### Finding a crystal with a chosen minimum direct gap among crystals of space group I-42m

Consider 13 crystals of space group I-42m. Using PBEsol in VASP, we calculate the minimum direct gap candidate by candidate until one reaches 2.026 eV within 0.100 eV.

Before any calculation, the mean atomic mass of all candidates is known. It is listed below.

```
candidate,mean atomic mass (u)
ScAl2BiO6,40.4
BaHfGa2O6,55.1
HfZnCu2S4,62.4
NaLaSn2O6,49.5
La2CrO6,47.3
TiZnCu2Se4,69.5
KGe2BiO6,48.9
In4SbP3,84.2
Ga3InN4,47.5
KLaZr2O6,45.6
Mg2GaAuS4,55.4
SrCaHf2O6,58.1
NaAg2SbTe4,108.9
```

Earlier results for crystals of space group I-42m show that mean atomic mass and minimum direct gap mostly move in opposite directions, so that a higher mean atomic mass tends to go with a smaller value of minimum direct gap. We use this to guide the choice among the candidates.

1. We start with ScAl2BiO6, for which the calculation gives 2.644 eV.
2. This is too high, so we turn to a crystal with a higher mean atomic mass: NaLaSn2O6, whose mean atomic mass is 49.5 u. It gives 1.981 eV.

This is the crystal we were looking for, and it took two runs to find it.